I looked for the strain along [010] under uniaxial stress at which ZrHfN (Cmmm) has a uniaxial stress of -2.8 GPa, allowing 0.6 GPa either way, and used vdW-DF-cx in SIESTA for every run. The settings are limited to -2, -1, +1 and +2 %, so any run has to use one of them.

At +1 %, the first run gave 2.9 GPa. The value so far is too high. Since more stretching needs more tensile stress, I moved to -2 %, which gave -6.6 GPa. A linear estimate from the last two runs points to about -0.8 %. I used -1 %, the closest available setting, and it gave -3.2 GPa. Since this lies within the tolerance, no further runs were needed. The search took three runs in total.